Searching beryllium-doped crystals for a target maximum gap near the Fermi level

This memo tracks a search through 11 beryllium-doped crystals for a maximum gap near the Fermi level of 0.96 eV, within 0.04 eV. Each candidate is run separately with PBE in VASP. Earlier calculations give the following change in volume per atom for each candidate.

| candidate | crystal structure | defect | change in volume (%) |
|---|---|---|---|
| Al3Ga3AsP5 | P1 | Be-doped, cell of 36 atoms | −1.7 |
| Ga5As4P | I-4 | Be-doped, cell of 30 atoms | −2.1 |
| BP | I-4m2 | Be-doped, +1.5% biaxial strain in the (001) plane, cell of 32 atoms | 0.6 |
| Al7As5P2 | R3m | Be-doped, cell of 42 atoms | −1.3 |
| Al3As2P | I-4m2 | Be-doped, cell of 30 atoms | −1.8 |
| B3AsN2 | Cm | Be-doped, cell of 36 atoms | 0.1 |
| AlAs | zinc blende | Be-doped, cell of 32 atoms | −1.7 |
| Al3SbAs2 | Imm2 | Be-doped, cell of 30 atoms | −2.0 |
| ScBO3 | R-3c | Be-doped, cell of 30 atoms | 1.0 |
| Al4GaSb2As3 | R3m | Be-doped, cell of 30 atoms | −2.1 |
| Ga3As2P | P3m1 | Be-doped, cell of 24 atoms | −2.7 |

For beryllium-doped crystals, earlier results point to a trend: the change in volume per atom and the maximum gap near the Fermi level mostly rise together. So a larger change in volume per atom suggests a larger maximum gap near the Fermi level, and we pick accordingly.

Our first run is on Be-doped Al3As2P, which gives 1.42 eV. The result is above target, so a smaller change in volume per atom is called for. Be-doped Al4GaSb2As3 has −2.1 % and comes out at 0.47 eV. Linear estimate from the last two results: a change in volume per atom of about −1.9 %. Among the candidates left, Be-doped Al3SbAs2 is closest (−2.0 %) and gives 0.95 eV. So this is the one, and the search ends here.